For SiC (zinc blende), the share of C replaced by Ge required to bring the longitudinal speed of sound to 9.14 km/s, within 0.30 km/s, was established by a series of PET-OMAD-S calculations with UPET. The search is limited to the values 0, 25, 75 and 100 %, at which calculations can be performed.

A first run at 100 % gave 5.93 km/s. The first run was performed at an end of the range of settings and fell short of the target. The remaining candidates therefore lay on one side only, and the calculation was repeated with 25 %, giving 9.07 km/s. This is within the tolerance, and the search was therefore ended.